Calculations with PBE in VASP were used to find the biaxial strain in the (001) plane at which TiMoC (I-4m2) attains a strain normal to the plane of -0.724 %, within 0.100 %. The settings available for the runs are limited to -1, -0.5, +0.5 and +1 %.

Initially, a value of -0.953 % was obtained at +1 %. Because a crystal that is stretched in a plane usually gets thinner across it, a value that is too low indicates on which side the next setting should lie. Accordingly, -0.5 % was tried, with a result of 0.455 %. The results at -0.5 % and +1 % bracket the target. At +0.5 %, between them, -0.466 % was obtained. No setting was found to meet the target. Results for +0.5 % and +1 %, which are adjacent among the available settings, enclose -0.724 %, yet both lie outside the tolerance. Linear interpolation places the target near +0.76 %. The closest result, -0.953 %, was obtained for +1 %.

In the following table, each run is listed in the order of its execution.

| strain (%) | normal strain (%) |
|---|---|
| 1 | -0.953 |
| -0.5 | 0.455 |
| 0.5 | -0.466 |